The question here is which of the 12 crystals of space group Cm that contain oxygen comes to a band gap of 2.3 eV, to within 0.1 eV. Calculations are done one candidate at a time, with LDA in SIESTA.

Previous calculations supply the formation energy of each candidate, shown in the table that follows.

```
candidate,formation energy (eV/atom)
ScAlGa2O6,-3.028
Mg3CdO4,-2.638
Sc2InBiO6,-2.811
Sc2Cd3SnO8,-2.305
Mg3ZnO4,-2.812
Sc2TaNbO8,-3.572
Mg2SnSe2O2,-1.488
In4Si2GeSnO14,-2.175
CdSn5O6,-1.530
CrW3O12,-2.350
Mg3HgO4,-2.449
AlGaO3,-2.853
```

Earlier work on crystals of space group Cm that contain oxygen suggests that their formation energies and band gaps mostly move in opposite directions, a higher formation energy going with a smaller band gap. That guided the selection here.

CrW3O12 is calculated first and gives 1.0 eV.

Too low. Moving to a lower formation energy, the search takes ScAlGa2O6, at −3.028 eV/atom, which returns 3.4 eV.

On a linear estimate the target corresponds to a formation energy of about −2.717 eV/atom. Among those left, Mg3CdO4 lies closest with −2.638 eV/atom. Its result is 1.4 eV.

Draw a straight line through the last two results. It reaches the target near a formation energy of −2.813 eV/atom. The closest remaining candidate is Mg3ZnO4 (−2.812 eV/atom), and it gives 2.3 eV.

The result for Mg3ZnO4, 2.3 eV, satisfies the target, and the search ends after four runs.